We look for a band gap of 2.0 eV, within 0.1 eV, among 10 crystals that contain nitrogen, calculating one candidate at a time with WC in SIESTA. All structures had first been relaxed with a separate method, PBEsol. The mean atomic mass of every candidate is already known:

```
candidate     structure  mean atomic mass (u)
Hf3V5N8            Pmm2                  56.4
Sc2GaInN4          P2/m                  41.3
AlInBN3            P2_1                  32.4
Sc2AlN3           P-3m1                  26.5
Al3Ga4BAs4N4       P3m1                  45.4
VN              WC type                  32.5
Sc3InN4            R-3m                  38.2
Si2GeSn3N8         Imm2                  42.6
MoN             WC type                  55.0
YAl4BN6            P3m1                  24.3
```

Among crystals that contain nitrogen, a higher mean atomic mass mostly goes with a smaller band gap, according to earlier results. This helps us choose.

Starting with Hf3V5N8, we get a band gap of 0.0 eV. The result is below the target, so we move to a lower mean atomic mass. The crystal VN, at 32.5 u, gives 0.0 eV. That is too low, so the next crystal should have a lower mean atomic mass: Sc2AlN3, with 26.5 u. It gives 0.2 eV. Since the value is too low, the next candidate has a lower mean atomic mass: YAl4BN6 with 24.3 u, giving 2.0 eV. The answer is YAl4BN6, with 2.0 eV.